# Finding the pressure that gives InTe (rock salt) its target density

We want the pressure at which the density of InTe (rock salt) comes to 7.3 g/cm³, give or take 0.1 g/cm³. Calculations with MACE-MPA-0 in MACE should tell us. For this study, runs are limited to 0, 2, 4, 6 and 8 GPa, with nothing in between.

Starting point: 0 GPa, which gives 6.5 g/cm³. So far the result is too low. We know that pressure raises the density, so that points to 4 GPa as the next setting. It gives 7.1 g/cm³. The straight line through the two most recent runs hits the target around 5.3 GPa. At 6 GPa, the nearest available setting, we get 7.3 g/cm³. Close enough to the target of 7.3 g/cm³, so we are done after three runs.